Here, 10 crystals of three elements are candidates. One of them should have a minimum direct gap of 0.8 eV, within 0.1 eV. The candidates are calculated one by one with LDA, using CP2K 2026.2. Before these calculations, the structures had been relaxed with r2SCAN+D3(BJ).

The table below gives the known mean atomic mass of every candidate.

```
candidate,structure,mean atomic mass (u)
ZnH6C2,P2_1/c,11
Sb4Se3S3,P2_1/m,82
Mo4SeS7,Cm,57
B2AsN,Amm2,28
C4S3Cl4,P-1,26
ZrBrN,Pmmn,62
GaInO3,Cmc2_1,47
AlB6N7,Fmm2,14
In4Se3S,P3m1,91
Bi3SbTe6,Pm,151
```

Among crystals of three elements, a higher mean atomic mass has mostly been found together with a smaller minimum direct gap. The choice of candidates is guided by this.

1. The first choice is Mo4SeS7, with a result of 1.4 eV.
2. This is too high. So a crystal with a higher mean atomic mass is taken next: Sb4Se3S3, with 82 u. It gives 0.8 eV.

This crystal meets the requirement. The search is finished after two runs.